# Screening of crystals that contain indium for a chosen band gap

Among 11 crystals that contain indium, one with a band gap of 0.31 eV to within 0.06 eV was sought. Candidates were calculated one at a time with LDA in VASP.

From earlier calculations, the formation energy is already known for every candidate. These values are collected below.

| candidate | structure | formation energy (eV/atom) |
|---|---|---|
| ZnIn2O4 | spinel | -1.8485 |
| InB3N4 | P-43m | -0.5412 |
| In2PN | P-4m2 | -0.0519 |
| In4PN3 | P-43m | -0.0674 |
| GaInS3 | R3c | -0.6488 |
| GaIn5As2P4 | Pm | -0.2205 |
| LiIn3 | Cu3Au type | -0.1895 |
| GaIn3As4 | P-43m | -0.2211 |
| Ga2InP3 | I-4m2 | -0.3267 |
| GaIn2Sb3 | I-4m2 | -0.0854 |
| AlGa6InAs8 | I-42m | -0.3155 |

Among crystals that contain indium, a higher formation energy has mostly gone with a smaller band gap in earlier results, and the choice of candidates follows this trend.

For GaIn2Sb3, the first candidate, the result is 0.00 eV. Since the value is below the target, the next choice is GaIn3As4, whose formation energy is lower at -0.2211 eV/atom. The result is 0.00 eV. Since the value falls short, a candidate with a lower formation energy comes next. That is Ga2InP3 (-0.3267 eV/atom), which gives 1.18 eV. Too high. A crystal with a higher formation energy is chosen, AlGa6InAs8 (-0.3155 eV/atom), and gives 0.53 eV. Based on the results so far and the rule guiding the search, the sought crystal should have a formation energy between -0.3155 eV/atom and -0.2211 eV/atom. None of the untried candidates falls in this interval, so the search ended without a match after four runs. The closest result was that of AlGa6InAs8, at 0.53 eV.